Crystals with the rock-salt structure: picking one by its shortest interatomic distance

Our task is to find, among 10 crystals with the rock-salt structure, a crystal with a shortest interatomic distance of 2.367 Å, within 0.030 Å. Each candidate gets its own PBE calculation in the unnamed code. We start with what we have, the mean atomic mass of every candidate:

\begin{tabular}{lr}
\hline
candidate & mean atomic mass (u) \\
\hline
SnTe & 123.16 \\
MgS & 28.18 \\
NaF & 20.99 \\
SnC & 65.36 \\
LiF & 12.97 \\
LaAs & 106.92 \\
LiI & 66.92 \\
KF & 29.05 \\
SrO & 51.81 \\
WGe & 128.24 \\
\hline
\end{tabular}

For crystals with the rock-salt structure, earlier results tell us something useful: when the mean atomic mass is higher, the shortest interatomic distance is mostly larger too. So we let the mean atomic mass steer the search. First up is SrO. It comes out at 2.597 Å. That lands too high. We choose MgS, which has a lower mean atomic mass of 28.18 u, and get 2.615 Å. With MgS, we move further from the target instead of closer. So mean atomic mass doesn't decide everything, and we go on. Since we're above the target, we try LiF, with its lower mean atomic mass of 12.97 u. It gives 2.034 Å. A straight line through the last two results puts the target at a mean atomic mass of about 21.69 u. Of the crystals left, NaF comes nearest, at 20.99 u, and gives 2.351 Å. So this is the crystal we are looking for, and we stop after four runs.